Screening crystals that contain aluminium for a given minimum direct gap

Here is how I searched 16 crystals that contain aluminium for a minimum direct gap of 1.5 eV, to within 0.1 eV. Each candidate was calculated separately with PBEsol in VASP. The table below lists the volume per atom of each candidate, which I took from earlier calculations.

| candidate | structure | volume per atom (Å³) |
|---|---|---|
| Al4C3 | R-3m | 11.486 |
| Al7AsP6 | R3m | 20.805 |
| Al2Ga2AsP3 | R3m | 20.892 |
| Al4Ga2As3P3 | Pm | 21.561 |
| LaYAl2O6 | R3 | 11.689 |
| Al2Se3 | P6_1 | 24.204 |
| LaLuAl2O6 | R32 | 10.321 |
| Al8SbAs6P | Pmm2 | 23.327 |
| Sc3Al2GaN6 | Amm2 | 11.742 |
| ScAl5N6 | R3 | 10.986 |
| Al4As3P | P-43m | 22.273 |
| Zn4AlInO7 | P6_3/mmc | 11.550 |
| HfAl2PbO6 | I-42m | 10.259 |
| AlB2P3 | I-4m2 | 14.207 |
| Al4Ga2AsP5 | Cm | 20.743 |
| Al7BN8 | Pm | 9.867 |

Among crystals that contain aluminium, a larger volume per atom has mostly gone with a smaller minimum direct gap in earlier results. I let that steer which candidate to try. I began with Al8SbAs6P and found a minimum direct gap of 0.9 eV. That was too low. I tried Al2Ga2AsP3 next, with a volume per atom of 20.892 Å³, which is smaller, and found 1.4 eV. That makes this the crystal I was after, matching 1.5 eV closely enough.